### Adjusting strain along [111] under uniaxial stress to reach a target maximum zone-centre phonon frequency without LO shift for MgSe (rock salt)

Question: at which strain along [111] under uniaxial stress does the maximum zone-centre phonon frequency without LO shift of MgSe (rock salt) reach 196 cm⁻¹, within 1 cm⁻¹? Answered with PBEsol calculations in Quantum ESPRESSO. Runs are limited to -3, -2, -1 and 0 %.

Run 1 at 0 % yields 194 cm⁻¹. With the first run at one end of the range and its value too low, there is only one direction left to search. -1 % comes next and yields 197 cm⁻¹. That is near enough to 196 cm⁻¹, so the search ends after two runs. Between the runs, an interpolation puts exactly 196 cm⁻¹ at about -0.67 %.